# Selecting one of the crystals of space group Pnma by its formation energy

This experiment searches 10 crystals of space group Pnma for a formation energy of -0.4798 eV/atom, allowing 0.0900 eV/atom either way. Each candidate is calculated separately with LDA, using SIESTA. Before the search starts, the mean nearest-neighbour distance of the candidates is already available from earlier calculations. The values are collected here.

\begin{tabular}{lr}
\hline
candidate & mean nearest-neighbour distance (Å) \\
\hline
Pt2Ge & 2.463 \\
LiFePO4 & 1.686 \\
CoSi & 2.243 \\
CdTiO3 & 2.004 \\
MoTeSe & 2.625 \\
WP & 2.447 \\
KTaO3 & 2.053 \\
Li3VO4 & 1.783 \\
SnSe & 2.773 \\
MoP & 2.439 \\
\hline
\end{tabular}

Among crystals of space group Pnma, a larger mean nearest-neighbour distance has mostly gone together with a higher formation energy in earlier results. The search uses this as a guide.

1. Starting with Pt2Ge, the calculated formation energy is -0.3300 eV/atom.
2. Since the value is too high, the next crystal should have a smaller mean nearest-neighbour distance. The choice is MoP, at 2.439 Å, and it yields -0.6976 eV/atom.
3. Since the value is too low, the next crystal should have a larger mean nearest-neighbour distance. The choice is WP, at 2.447 Å, and it yields -0.4764 eV/atom.

This crystal is the one that was looked for, so the search ends here.